This entry finds the biaxial strain in the (10-10) plane at which the minimum direct gap of GaInO3 (R3c) reaches 1.83 eV, within 0.01 eV. Calculations with PBEsol in Quantum ESPRESSO 7.5 supply each value. Runs are possible at -1, 0, +1 and +2 % only.

The initial setting is 0 %, and the result is 1.77 eV. This is below the target. One run does not show which way to move, so a second run follows at +1 %. It gives 1.66 eV.

By a linear estimate from the last two runs, the target lies at about -0.5 %. At the nearest setting, -1 %, the result is 1.83 eV. This lies within the tolerance, so the search stops here.